The goal is a density of 9.85 g/cm³, within 0.40 g/cm³, among 17 crystals of space group P-6m2 that contain antimony. Each candidate is calculated in turn, using SevenNet-l3i5 in SevenNet 0.13.0. Below, every candidate appears with its known mean atomic mass.

| candidate | mean atomic mass (u) |
|---|---|
| Mg14AgSb | 35.6 |
| InFe2Sb | 87.1 |
| In2SbAs | 106.6 |
| Zr6BiSb | 109.8 |
| AgAu2Sb | 155.9 |
| Hf6BiSb | 175.2 |
| Ti6BiSb | 77.2 |
| Y4Sb2S3 | 77.3 |
| Sr2NiCuSb2 | 90.2 |
| Mn2BiSb | 110.2 |
| Na2LiSbO4 | 29.8 |
| HfTiSbP | 94.8 |
| Al2SbAs | 62.7 |
| Ni2BiSb | 112.0 |
| Mg14AlSb | 30.6 |
| Ni2SbAs | 78.5 |
| Sc2AlSb3 | 80.4 |

The choice is guided by earlier results for crystals of space group P-6m2 that contain antimony: where the mean atomic mass is higher, the density is mostly higher as well. First up is Y4Sb2S3: 4.60 g/cm³. The value lies below the target. Next is Hf6BiSb, whose mean atomic mass of 175.2 u is higher, and it gives 13.09 g/cm³. The value lies above the target. Next is AgAu2Sb, whose mean atomic mass of 155.9 u is lower, and it gives 12.79 g/cm³. Too high. Moving to a lower mean atomic mass, we try Mn2BiSb (110.2 u) and get 8.42 g/cm³. A linear estimate based on the last two results gives a mean atomic mass of about 125.2 u. Of the remaining crystals, Ni2BiSb is closest at 112.0 u, and its result is 9.99 g/cm³. That matches the target of 9.85 g/cm³, and the search among crystals stops here.